## TiNi2Sn (Heusler): finding the pressure that gives a chosen volume per atom

At what pressure does the volume per atom of TiNi2Sn (Heusler) reach 12.83 Å³, within 0.03 Å³? Calculations with LDA in GPAW 26.7.0 answer this question. The settings open to calculation are 0, 2, 4, 6 and 8 GPa.

The search starts at 4 GPa, where the value is 13.05 Å³. The current value is too high. Since pressure lowers the volume per atom, the setting should move accordingly. The next run uses 6 GPa. Its value is 12.93 Å³. The last two runs define a straight line. It meets the target at roughly 7.7 GPa, so the next run is at 8 GPa. The value is 12.81 Å³. With this result the target is met within the tolerance. In total the search took three runs.